Calculations with SevenNet-0 in SevenNet are used to find, among 12 crystals of space group C2, a crystal with a transverse speed of sound of 3.26 km/s, within 0.08 km/s. The candidates are treated one at a time. The table below gives the mean atomic mass of the candidates, known before the search begins.

| candidate | mean atomic mass (u) |
|---|---|
| LaYSi2O7 | 36 |
| CoCu | 61 |
| Al2GaAg3Se6 | 77 |
| In4N3F3 | 56 |
| Al6SbAs2P3 | 44 |
| LuScSi2O7 | 35 |
| AlGa2P3O12 | 25 |
| TaNb3N4 | 64 |
| ZrTaSi2Ge2 | 79 |
| TiHg4GeSe8 | 111 |
| CoRu4Mo3 | 94 |
| ZrHfN2 | 74 |

As earlier results for crystals of space group C2 show, those with a higher mean atomic mass mostly have a lower transverse speed of sound, and this relationship informs the order in which candidates are examined.

As the first candidate, In4N3F3 is calculated, yielding a transverse speed of sound of 2.50 km/s. The result is below the target, which points to a crystal with a lower mean atomic mass. For LuScSi2O7, with a mean atomic mass of 35 u, the value obtained is 3.69 km/s. A linear estimate from the last two results puts the target near a mean atomic mass of 43 u. The closest remaining candidate is Al6SbAs2P3 (44 u), which yields 3.26 km/s. As this value is within the tolerance of the target, the search is concluded, and this crystal is the one sought.